At which biaxial strain in the (0001) plane does the strain normal to the plane of Zr2Rh3Mo (R-3m) reach 2.04 %, within 0.30 %? This section answers the question with PET-OMat-S calculations in UPET 0.3.1. Calculations are available only at -3, -1.5, +1.5 and +3 %.

A first calculation at +3 % yields -2.35 %. It is known that a crystal that is stretched in a plane usually gets thinner across it. Given a result that is too low, the search continued with -1.5 %, which gave 1.27 %. A linear estimate from the last two runs places the target near -2.5 %. The closest setting that can be used is -3 %, and it yields 2.67 %. Between -3 % and -1.5 % no further setting is available, and neither of their results lies within the tolerance of the target value. The target, 2.04 %, would be reached at about -2.3 % on a straight line between them. The closest result is that of -3 %, 2.67 %.